We want to find, among 10 nitrogen-doped crystals, one with a substitution energy of 6.11 eV, give or take 0.30 eV. Candidates are calculated one after another with PBE in Quantum ESPRESSO. The change in volume per atom of each candidate is already known from earlier calculations and is listed below.

| candidate | crystal structure | defect | change in volume (%) |
|---|---|---|---|
| MgZnO2 | R-3m | N-doped, cell of 28 atoms | 0.4 |
| In4AsP3 | Pm | N-doped, cell of 32 atoms | -2.9 |
| MgAl2O4 | R3m | N-doped, cell of 28 atoms | 1.0 |
| LaTaO4 | Cmc2_1 | N-doped, cell of 24 atoms | -0.2 |
| Ba2ZrTiO6 | P4mm | N-doped, cell of 40 atoms | 0.7 |
| Re2MoO9 | Cmmm | N-doped, cell of 24 atoms | 0.6 |
| TiNb3Al2C2 | P3m1 | N-doped, cell of 32 atoms | -0.5 |
| Ge3C | P3m1 | N-doped, cell of 36 atoms | 0.6 |
| Hf2TiC3 | P-3m1 | N-doped, cell of 24 atoms | -0.5 |
| AlP | zinc blende | N-doped, cell of 32 atoms | -4.1 |

Earlier results for nitrogen-doped crystals show that those with a larger change in volume per atom mostly have a higher substitution energy, which guides the choice.

A first calculation, for N-doped Ba2ZrTiO6, yields a substitution energy of 5.56 eV. Too low, then, so we look for a larger change in volume per atom and pick N-doped MgAl2O4 (1.0 %). The result is 5.97 eV. The result meets the target of 6.11 eV, so this is the crystal we wanted.